Searching crystals that contain bromine for a given minimum direct gap

The question is which of these 10 crystals that contain bromine has a minimum direct gap of 6.05 eV, within 0.10 eV. The minimum direct gap is calculated with MS2 in VASP, one candidate at a time. All geometries come from an earlier relaxation with PBE.

For each candidate the mean atomic mass is already available, as listed here.

```
candidate   structure  mean atomic mass (u)
K4Br3Cl         Pm-3m                 53.94
Li4Br3Cl        Pm-3m                 37.87
LiAgIBr           R3m                 80.40
Rb4Br3Cl        Pm-3m                 77.13
Ag4Br3Cl        Pm-3m                 88.33
NaAgIBr           R3m                 84.42
Cu2IBr         Pmc2_1                 83.47
Na4Br3Cl        Pm-3m                 45.89
Na2BrCl          R-3m                 40.33
MgH4BrClO2         Cm                 19.52
```

The choice follows a trend seen in earlier results for crystals that contain bromine: those with a higher mean atomic mass mostly have a smaller minimum direct gap.

I started with Cu2IBr and got a minimum direct gap of 0.99 eV. Too low. The next candidate is Li4Br3Cl, whose mean atomic mass is lower at 37.87 u, and it gives 6.08 eV. That matches the target within the tolerance, so the search stops with this crystal.